### Which biaxial strain in the (001) plane gives KNbO3 (cubic perovskite) the wanted birefringence

Runs with PBEsol in VASP were used to locate the biaxial strain in the (001) plane at which the birefringence of KNbO3 (cubic perovskite) equals -0.0319 to within 0.0020. Only 0, +0.75, +1.5 and +2.25 % are available as settings for the runs.

The first run is at +1.5 % and gives -0.0214. The value is above the target. With a single point the direction is unknown, so I tried +0.75 % next, which gives -0.0097. A linear estimate from the last two points puts the target near +2.17 %. The closest setting that can be run is +2.25 %, and it gives -0.0329. That result is within the tolerance of the target, which ends the search.